Target: a uniaxial stress of 1.4 GPa for AlGa3P4 (P3m1), within 0.4 GPa. Setting varied: strain along [0001] under uniaxial stress. Each run is calculated with LDA in GPAW 26.7.0. Runs are available only at the following settings: -2, -1, +1 and +2 %.

A first calculation at -1 % gives -1.8 GPa. It is known that more stretching needs more tensile stress. As the value so far is too low, +1 % is the appropriate next setting. It yields 1.7 GPa. This value is close enough to the target, and the search stops here.